Using PET-OMAD-S in UPET 0.3.1, we determine at which biaxial strain in the (100) plane the volume per atom of Cd2CuO3 (Immm) comes to 12.098 Å³, within 0.010 Å³. The data set covers the settings -0.5, 0, +0.5 and +1 % and no others.

The first run, at 0 %, gives 11.964 Å³.

Because stretching a crystal usually gives it more volume, a result that is too low tells us which side to search on. The next run uses +1 % and gives 12.095 Å³. That result is close enough to the target of 12.098 Å³, and no further runs are needed.